Among 10 crystals of three elements, I looked for one with a mean nearest-neighbour distance of 2.30 Å (within 0.04 Å), calculating candidates one by one with PBE in VASP.

The mean atomic mass of each candidate is already known and is listed below.

| candidate | structure | mean atomic mass (u) |
|---|---|---|
| Ca3SiGe5 | R3 | 56.8 |
| VNi2Pb | Heusler | 93.9 |
| Ti2CO6 | C222 | 22.6 |
| Ti2CuS4 | spinel | 41.1 |
| InSb2P3 | P-6m2 | 75.2 |
| HfRhSb | half-Heusler | 134.4 |
| Na4ICl3 | Pm-3m | 40.7 |
| Si3SnO8 | P3 | 27.6 |
| FeBC | P-6m2 | 26.2 |
| Zr3HfS8 | Amm2 | 59.1 |

The choice of the next candidate is guided by earlier results for crystals of three elements, in which a higher mean atomic mass mostly coincided with a larger mean nearest-neighbour distance.

For the first candidate, Ti2CO6, the mean nearest-neighbour distance comes out as 1.58 Å. Since the result is below the target, I chose a crystal with a higher mean atomic mass, namely InSb2P3 (75.2 u), which gave 2.69 Å. A linear estimate from the last two results points to a mean atomic mass near 56.7 u. The closest remaining candidate is Ca3SiGe5, at 56.8 u, which gives 2.69 Å. The value is too high. Moving to a lower mean atomic mass, the next candidate was FeBC, with 26.2 u, and it gave 1.86 Å. A linear estimate from the last two points places the target near a mean atomic mass of 42.4 u. The closest remaining candidate is Ti2CuS4, at 41.1 u, which yielded 2.31 Å. With this result, the crystal sought has been found, after five runs.